The search looked for a band gap of 0.434 eV, within 0.070 eV, among 15 crystals of space group Cm. Each candidate was calculated in turn in Quantum ESPRESSO at the PBE+D3(BJ) level.

Values of volume per atom from earlier calculations were available for all candidates and are given below.

```
candidate,volume per atom (Å³)
B2PN,9.6
Sb4Te5Se,30.1
BiSb3Te6,31.9
InSb3Te6,31.0
In6TeSe4S,26.3
AlB7N8,9.5
LiAlBr2Cl2,22.7
Bi2Sb2Te2Se3S,28.3
BiSbSe3,26.7
Bi3Sb3Te6Se2S,30.3
BiSbTe3,31.6
AlGa2In3Se6,24.1
GaInSeS,23.1
Al2GaIn3Se6,23.7
GaAuSeS,21.3
```

In earlier results for crystals of space group Cm, those with a larger volume per atom tended to have a smaller band gap. Candidates were chosen with this in mind.

1. The calculation for Al2GaIn3Se6, the starting candidate, gave 1.011 eV.
2. The result was too high, so a crystal with a larger volume per atom was taken next: Bi2Sb2Te2Se3S, whose volume per atom is 28.3 Å³. It gave 0.479 eV.

This crystal matched the target of 0.434 eV, and the search was ended after two runs.